The question is which biaxial strain in the (100) plane brings the volume per atom of Cu3SbS4 (I-42m) to 19.581 Å³ within 0.020 Å³. It is answered by runs with r2SCAN in the unnamed plane-wave code. Runs are possible only at 0, +0.8, +1.6 and +2.4 %.

The search starts at 0 %. The result is 19.365 Å³. So far the value is too low. It is known that stretching a crystal usually gives it more volume. This points to +0.8 % as the next setting. The result is 19.475 Å³. By a straight line through the last two results, the target lies at about +1.57 %. The nearest setting available is +1.6 %. There the result is 19.583 Å³. This matches the target of 19.581 Å³ within the tolerance. The search stops here.